Our aim is to tune the biaxial strain in the (100) plane until the strain normal to the plane of NbAs (I4_1md) equals -1.092 % within 0.200 %, with every step computed using PET-MAD-S 1.6 in UPET. The calculations, however, can only be carried out at -2.4, -1.2, +1.2 and +2.4 %, and at no other settings.

A first calculation at +2.4 % returns -2.175 %.
The result up to this point is too low. It is known that a crystal that is stretched in a plane usually gets thinner across it, so the setting has to be shifted accordingly, and with +1.2 % the calculation gives -1.124 %.
With this result inside the tolerance, the search stops, having taken two runs in total.